We want the transverse strain of ZnCo3F8 (P2/m) to equal 0.603 %, within 0.100 %. The setting we vary is the strain along [010] under uniaxial stress. Each run is a PET-OMat-S calculation in UPET. Only the following settings can be chosen for a run: -3, -1.5, +1.5 and +3 %.

The first run is at -3 %. It gives 1.198 %.

The current value is too high. Here the physics helps, since a crystal that is stretched in one direction usually shrinks across it. The next setting is therefore -1.5 %. It gives 0.585 %. This value lies within the tolerance. The search ends after two runs.